Among 14 crystals that contain vanadium, we look for an effective electron mass of 1.24 mₑ within 0.09 mₑ, calculating one candidate after another with r2SCAN in the unnamed plane-wave code.

Earlier calculations already provide the band gap for every candidate, listed here.

```
candidate             band gap (eV)
NbVO5 (Cm)                     2.10
LuScV2O8 (I-4m2)               3.15
TaVO4 (Cmc2_1)                 1.69
V2In4O7 (P-3m1)                0.54
MgVO2 (C2/m)                   1.60
Na3VTe4 (P-43m)                1.27
VCoSi (half-Heusler)           0.81
V2BiSbO8 (P422)                1.01
VAg3O4 (C2/c)                  1.16
Sc3V3N8 (P-6)                  0.79
Ta2NbVO10 (Pmm2)               1.26
V4Fe4BiSb3 (P-43m)             0.56
Sc2TaVO8 (I-4)                 2.81
YScV2O8 (I-4)                  2.86
```

The choice is guided by earlier results for crystals that contain vanadium: where the band gap is larger, the effective electron mass is mostly larger as well.

The calculation for V2In4O7, the first candidate, yields an effective electron mass of 0.72 mₑ. Since the value is below the target, we turn to V2BiSbO8, with a larger band gap of 1.01 eV. It returns 0.86 mₑ. A straight line through the last two results puts the target at a band gap of about 2.29 eV. Of the remaining candidates, NbVO5 comes nearest (2.10 eV), and it gives 1.56 mₑ. From the last two results, a linear estimate points to a band gap of roughly 1.60 eV. Among those left, MgVO2 is closest with 1.60 eV. It returns 1.21 mₑ. With this, the crystal that was looked for is found.